Using r2SCAN in the unnamed plane-wave code, I calculate the electronic permittivity of 10 crystals of space group Pmn2_1 one at a time until one reaches 5.893 within 0.100. Earlier calculations provide the band gap for all candidates, as follows.

| candidate | band gap (eV) |
|---|---|
| ScInN2 | 1.87 |
| InHO2 | 2.54 |
| Li3VO4 | 4.45 |
| ZnAg2SiS4 | 1.85 |
| Zn2SeS | 2.15 |
| Li2ZnSiS4 | 3.41 |
| Li3PO4 | 6.83 |
| ZnCu2SiS4 | 1.79 |
| GaHO2 | 4.09 |
| Li2CdSnS4 | 2.47 |

The choice follows what earlier results show for crystals of space group Pmn2_1, namely that the electronic permittivity tends to fall as the band gap rises. For ScInN2, the first candidate, the electronic permittivity comes out as 6.352. The result is above the target. Next is InHO2, with a larger band gap of 2.54 eV, which gives 3.849. Below the target. A crystal with a smaller band gap comes next, Zn2SeS with 2.15 eV, giving 5.849. The result lies within the tolerance, so this crystal is the one sought.